## A computational search of point defects in crystals that contain titanium for a specified change in volume per atom

This search targets a change in volume per atom of 1.94 %, within 0.20 %, among 12 point defects in crystals that contain titanium. Each candidate is calculated separately with rVV10 in the unnamed plane-wave code.

For each candidate, the distance to the site's neighbours is known from earlier calculations and is listed below.

```
candidate    crystal structure                      defect  mean distance to neighbours (Å)
TiMo3Te2Se6               Imm2   P-doped, cell of 24 atoms                            2.395
Ti2Te2C                 I4/mmm  Sb-doped, cell of 25 atoms                            2.877
Hf2TiTaSe8                C2/m  Te-doped, cell of 36 atoms                            2.863
Ti4Te3Se3S2               P3m1                    6.25% Sb                            2.799
Zr2TiWTe8                  P-1  Ta-doped, cell of 36 atoms                            2.875
TiTe2                CdI2 type  Bi-doped, cell of 27 atoms                            3.059
TiNb2PtS8                 P3m1  Hf-doped, cell of 48 atoms                            2.550
TiSnSe4                   P3m1  Cr-doped, cell of 24 atoms                            2.553
TiWMo2Te8                 Imm2  Bi-doped, cell of 24 atoms                            3.014
TiVSn2Se8                   Cm   I-doped, cell of 24 atoms                            2.974
TiNbSe                  P4/nmm   P-doped, cell of 24 atoms                            2.530
TiS2                 CdI2 type  Sb-doped, cell of 27 atoms                            2.900
```

Earlier results for point defects in crystals that contain titanium show that a larger distance to the site's neighbours mostly goes with a larger change in volume per atom, which guides the choice of candidates. Starting with Hf-doped TiNb2PtS8, we obtain a change in volume per atom of 0.75 %. This is too low, so a crystal with a larger distance to the site's neighbours follows: Ti4Te3Se3S2 with 6.25% Sb, with 2.799 Å. It gives 1.94 %. The search concludes with this crystal, which matches the target.